### Matching a wanted band gap within films that contain arsenic

Among 8 films that contain arsenic, the workflow searches for one with a band gap of 0.518 eV within 0.060 eV. The band gap is obtained from LDA calculations in Quantum ESPRESSO, one candidate at a time. Earlier calculations provide the mean nearest-neighbour distance for every candidate, as shown in the following table.

```
candidate,crystal structure,film,mean nearest-neighbour distance (Å)
GaAl3As4(11-20),R3m,6.0 Å,2.425
Ga3AsP2(100),I-4m2,7.7 Å,2.331
Sn2AsI(11-20),R-3m,8.5 Å,2.835
Al4As3P(10-10),–,"14 Å, P at the surface",2.378
WAs(110),I4_1md,5.9 Å,2.501
AlInSbAs(11-20),P3m1,8.5 Å,2.535
SbAs(11-20),R3m,8.1 Å,2.666
AlAs(10-10),–,"14 Å, As at the surface",2.412
```

The choice of candidates is guided by earlier results for films that contain arsenic: there, a larger mean nearest-neighbour distance mostly comes with a smaller band gap. For the first candidate, AlAs(10-10), the calculation gives 1.378 eV. The result is above the target. The search therefore moves to a crystal with a larger mean nearest-neighbour distance, SbAs(11-20) (2.666 Å), which gives 0.000 eV. The last two results, joined by a straight line, meet the target at a mean nearest-neighbour distance of about 2.571 Å. Of the remaining crystals, AlInSbAs(11-20) (2.535 Å) is closest. It gives 0.979 eV. The search over three runs did not find the crystal it was looking for. Based on the guiding rule and the values obtained, its mean nearest-neighbour distance should lie between 2.535 Å and 2.666 Å. No untried candidate falls in this window. The value closest to the aim was 0.979 eV, for AlInSbAs(11-20).